Target: a band gap of 6.906 eV ± 0.010 eV for KMgF3 (cubic perovskite). The setting varied is biaxial strain in the (110) plane, and each run is a PBE calculation in Quantum ESPRESSO. The available settings are limited to -1, -0.5, 0, +0.5 and +1 %.

The first run, at 0 %, gives 6.965 eV. Being too high, the first result leaves the direction open. A second run at +0.5 % returns 6.910 eV. This is within the tolerance of the target, so the search ends here.